**Tuning the volume per atom of AlN (rock salt) through the biaxial strain in the (001) plane**

Calculations with PBEsol in VASP are used to find the biaxial strain in the (001) plane at which the volume per atom of AlN (rock salt) comes to 8.03 Å³, within 0.02 Å³. The available runs cover -3.6, -2.4, -1.2 and 0 % and nothing in between.

We start at 0 % and obtain 8.27 Å³.

The value so far is too high. Since stretching a crystal usually gives it more volume, the next setting to try is -2.4 %, which gives 8.03 Å³.

This result falls inside the tolerance, and the search stops here.